The lattice parameter c of Ge7SnTe3Se5 (Pm) should come to 12.307 Å, within 0.030 Å. Calculations in VASP 6.6.1 with rev-vdW-DF2 show at which share of Te replaced by S this happens. Runs are possible only at 0, 33.3, 66.7 and 100 %.

The first try uses 100 % and yields 11.744 Å. The opening run takes an extreme setting. Its value comes out too low, so only the settings on one side stay in play. Next is 66.7 %, which gives 11.912 Å. The last step helped but did not go far enough. We push on to 33.3 %, which gives 12.141 Å. A straight line through the last two results puts the target at roughly 9 %. At 0 %, the nearest setting available, the value is 12.292 Å. The result is close enough to the target of 12.307 Å. The search stops here.

In order of execution, the runs are as follows.

```
share replaced (%)   c (Å)
100                 11.744
66.7                11.912
33.3                12.141
0                   12.292
```